The question was at which pressure the density of TiRuO3 (R3c) reached 6.335 g/cm³, within 0.010 g/cm³. We answered it with PW91 calculations in SIESTA 5.4.2. Runs were possible only at 0, 2.5, 5 and 7.5 GPa.

The search began at 0 GPa, which gave 6.268 g/cm³. The current value was too low. The next step followed from the fact that pressure raises the density. We chose 2.5 GPa. It gave 6.336 g/cm³. That met the tolerance. The search was over after two runs. By interpolation, exactly 6.335 g/cm³ corresponded to about 2.46 GPa.